An electron affinity of 2.228 eV, to within 0.040 eV, is the aim of a search among 10 films that contain indium. Candidates are calculated one at a time with PBE0@PBE in GPAW. The crystal structures had been relaxed beforehand with PBE.

The table below lists the band gap of the candidates as known from earlier calculations.

\begin{tabular}{lrrr}
\hline
candidate & crystal structure & film & band gap (eV) \\
\hline
Al3In2N5(11-20) & – & 8 Å, In at the surface & 2.4 \\
GaIn2N3(100) & Cmc2\_1 & 5.2 Å & 1.8 \\
InN(11-20) & – & 7 Å, In at the surface & 1.7 \\
AlIn2AsP2(11-20) & P3m1 & 6.2 Å & 1.9 \\
In2SeS(100) & Pmn2\_1 & 8.2 Å & 2.8 \\
Ba4In2Te2S5(100) & P4/mbm & 8.5 Å & 3.7 \\
In2S3(10-11) & R-3c & 8.2 Å & 2.9 \\
LiInSe2(010) & Pna2\_1 & 8.6 Å & 3.4 \\
AlIn2As2P(010) & Cm & 6.3 Å & 1.9 \\
In5AsP4(100) & Imm2 & 8.5 Å & 2.3 \\
\hline
\end{tabular}

Earlier results for films that contain indium show that a larger band gap mostly goes with a smaller electron affinity. This is used to guide the choice. For AlIn2As2P(010), taken first, the electron affinity is found to be 4.072 eV. As the value is too high, Ba4In2Te2S5(100) is calculated next, its band gap being larger at 3.7 eV. The result is 2.240 eV. The target is met by this crystal, so no further candidates are examined.